The band gap of BN (P6_3/mmc) depends on the pressure. Runs with HSE06@PBE in GPAW are used to find where it comes to 4.489 eV, within 0.020 eV. The geometries are those obtained by relaxing each crystal with r2SCAN+rVV10. Runs can only be done at 0, 1, 2 and 3 GPa. Nothing in between is available.

We start at 0 GPa and obtain 4.815 eV. With the first run at an extreme setting giving too high a value, there was only one way to go, and 1 GPa was run next, giving 4.689 eV. A straight line through the last two runs reaches the target at about 2.6 GPa. The nearest available setting is 3 GPa, which gives 4.486 eV. This lies within the tolerance, and the search ends.